Goal for TiO2 (Pbcn): find the strain along [001] under uniaxial stress that gives a minimum direct gap of 2.63 eV, to within 0.01 eV. Runs are done in SIESTA 5.4.2 at the vdW-DF-C09 level. We can set up runs at -0.5, 0, +0.5 and +1 % and at no other setting.

The first setting tried is 0 %, which gives 2.70 eV. With the value above target, the next run goes to -0.5 % to see the trend. It gives 2.74 eV.

A straight line through the last two runs reaches the target at about +0.88 %. The nearest available setting is +1 %, which gives 2.63 eV. Close enough to 2.63 eV. Stopped after three runs.